Target: a band gap of 0.584 eV for Cd3Te2Se (I-4m2), within 0.010 eV. Setting varied: pressure. Each run is calculated with PBEsol in VASP. Runs are available only at the following settings: 0, 1.5, 3 and 4.5 GPa.

The first run, at 1.5 GPa, gives 0.550 eV.

Too low, but a single run cannot show which way to move. The second run, at 0 GPa, yields 0.477 eV.

The direction was wrong. A run at 3 GPa, on the opposite side, gives 0.615 eV.

Between 1.5 GPa and 3 GPa the result passes the target of 0.584 eV, but both values stay outside the tolerance and no further setting is available. The best result is 0.615 eV, at 3 GPa. A straight line through the two results reaches the target at about 2.3 GPa.